The aim is to identify the strain along [001] under uniaxial stress for which WMoTeSe3 (Cm) exhibits a minimum direct gap of 1.41 eV within 0.01 eV. The calculations employ GLLB-SC as implemented in GPAW. The geometries used here were obtained from an earlier relaxation with r2SCAN+rVV10. The available runs are restricted to settings of -1, 0, +1 and +2 %.

A first calculation is made at +1 %, giving 1.45 eV.

Because the value is too high and one run alone does not reveal which way to proceed, a second calculation at +2 % is carried out. It returns 1.38 eV. The target of 1.41 eV lies between the results for +1 % and +2 %, which are neighbouring settings, but neither result falls within the tolerance. The closer of the two is +2 %, at 1.38 eV. Linear interpolation between them reaches the target at approximately +1.6 %.